Which strain along [0001] under uniaxial stress gives NiPt (WC type) the required mean nearest-neighbour distance

r2SCAN calculations in VASP locate the strain along [0001] under uniaxial stress that gives NiPt (WC type) a mean nearest-neighbour distance of 2.626 Å, within 0.003 Å. The available runs cover 0, +1.2, +2.4 and +3.6 % and no settings in between.

Starting at 0 %, the result is 2.608 Å.

The current result is too low, and stretching a crystal usually moves its atoms apart. The search therefore tries +1.2 % next and obtains 2.625 Å.

This lies within the tolerance around the target of 2.626 Å, so the search stops after two runs.